**Screening crystals of space group P4/mmm by formation energy**

Target: a formation energy of -3.30 eV/atom, within 0.10 eV/atom, among 10 crystals of space group P4/mmm. Candidates were calculated one by one with r2SCAN in the unnamed plane-wave code. Previous calculations provide the volume per atom for every candidate, listed below.

| candidate | volume per atom (Å³) |
|---|---|
| CuGeTeSe | 21.2 |
| InNiAu2 | 16.4 |
| Ba2TiNbO6 | 13.3 |
| Zn2CuPd | 13.2 |
| In5Ag | 24.3 |
| TiAl6W | 15.1 |
| NaLaTi2O6 | 11.7 |
| TaNb | 18.0 |
| CaZr2SnO6 | 14.1 |
| HfTaC2 | 11.7 |

The choice is guided by earlier results for crystals of space group P4/mmm: in these, a larger volume per atom usually comes with a higher formation energy.

Starting with CaZr2SnO6, we obtain -2.94 eV/atom.

The result is above the target, so we moved to Zn2CuPd, whose volume per atom is smaller at 13.2 Å³. It gives -0.33 eV/atom.

With Zn2CuPd the result drifted away from the target, against expectation from the volume per atom. So the volume per atom is not all that counts, and we went on. We are above the target and therefore move to a smaller volume per atom. For NaLaTi2O6, at 11.7 Å³, we find -3.33 eV/atom.

This crystal matches the target of -3.30 eV/atom, and the search stops.